I had 10 crystals that contain scandium and wanted one with a minimum direct gap of 1.4 eV, give or take 0.1 eV. Using r2SCAN in VASP 6.6.1, I calculated the minimum direct gap for one candidate after another. For each candidate, the formation energy is known from earlier calculations. Here are the values.

| candidate | formation energy (eV/atom) |
|---|---|
| BaSrScSbO6 (R3) | -3.002 |
| YSc2AlN4 (R-3m) | -1.846 |
| LuScIn2O6 (I-42m) | -2.360 |
| Sc5AlN6 (P4/mmm) | -2.025 |
| Sc2In2BN5 (R3m) | -0.469 |
| KScSiO4 (P6_3) | -3.121 |
| Sc3Al3WO12 (R3) | -3.264 |
| ScAg3Cl4F2 (I4/mmm) | -1.598 |
| YScO3 (Imma) | -3.833 |
| Sc2GaInN4 (Pm) | -1.123 |

Earlier results for crystals that contain scandium show that those with a higher formation energy mostly have a smaller minimum direct gap, and I used this to guide my choice.

First up is Sc5AlN6, with a minimum direct gap of 0.4 eV.

That is too low, so next comes a crystal with a lower formation energy: BaSrScSbO6, with -3.002 eV/atom. It gives 4.3 eV.

The linear estimate from the last two results is a formation energy of about -2.276 eV/atom. LuScIn2O6, with -2.360 eV/atom, is nearest among those left and gives 2.3 eV.

So the trail goes cold. The rule behind my search, read together with the values already in hand, points to a formation energy somewhere from -2.360 eV/atom to -2.025 eV/atom. None of the untried crystals has one there. Of everything I computed, LuScIn2O6 came nearest, with 2.3 eV.